Matching a target minimum direct gap among crystals that contain aluminium

To identify which of 11 crystals that contain aluminium has a minimum direct gap of 2.71 eV within 0.08 eV, we calculate the candidates one at a time with HSE06 in PySCF. We use crystal structures that were previously relaxed with PBE.

The following table gives the mean atomic mass of each candidate, available before the search.

```
candidate,structure,mean atomic mass (u)
InAlSb2,P3m1,96.3
AlIn2As3,P3m1,80.2
GaAl3N4,P-43m,25.8
AlSb,wurtzite,74.4
AlCuTe2,I-42d,86.4
AlGaIn2P4,P-4m2,56.3
AlCuSe2,I-42d,62.1
AlIn3P4,Pmm2,61.9
AlInAs2,R3m,72.9
AlCuS2,I-42d,38.7
AlInAsP,Pmm2,61.9
```

Earlier results for crystals that contain aluminium show that those with a higher mean atomic mass mostly have a smaller minimum direct gap, and this trend guides the choice among the candidates. Starting with AlCuTe2, we find a minimum direct gap of 1.79 eV. Since the result is too low, the next candidate has a lower mean atomic mass. For AlInAs2 (72.9 u), we obtain 0.98 eV. The calculation for AlInAs2 runs against the rule of thumb and moves away from the target, so factors besides mean atomic mass play a role. We continue. Being below the target, this points to a crystal with a lower mean atomic mass, and AlCuS2, at 38.7 u, yields 2.67 eV. The calculation for AlCuS2 gives 2.67 eV, which meets the target.